Our question concerns Zr3HfO8 (I-42m): for which share of Zr replaced by Ti is its volume per atom equal to 10.51 Å³, within a tolerance of 0.05 Å³? We answer it by calculation, using VASP with PBEsol. In the present case, a calculation can be run at 0, 33.3, 66.7 and 100 % only.

To begin with, we try 33.3 %, and the result is 10.84 Å³. We are above the target, and from one result we cannot yet tell the direction. We therefore calculate at 66.7 % as well, with the result 10.53 Å³. Since this value is close enough to the target of 10.51 Å³, the search is complete. It took two runs.